The aim is to find the pressure at which the band gap of AlN (wurtzite) reaches 4.457 eV, to within 0.020 eV. This is answered with PBEsol calculations in Quantum ESPRESSO 7.5. Runs may be carried out at 0, 2.5, 5 and 10 GPa, and at no other settings.

Run one is made at 0 GPa and gives 4.076 eV.
Next is 5 GPa, which gives 4.271 eV. It was chosen because the first run, at an extreme of the range, gave a value below the target, so only one side of the range was left to search.
A straight line through the last two runs reaches the target at about 9.8 GPa. The nearest available setting is 10 GPa, which gives 4.451 eV.
This is within tolerance of the target, so the search ends here.

The runs described above are listed in the table below in the order in which they were carried out.

```
pressure (GPa)  band gap (eV)
0                       4.076
5                       4.271
10                      4.451
```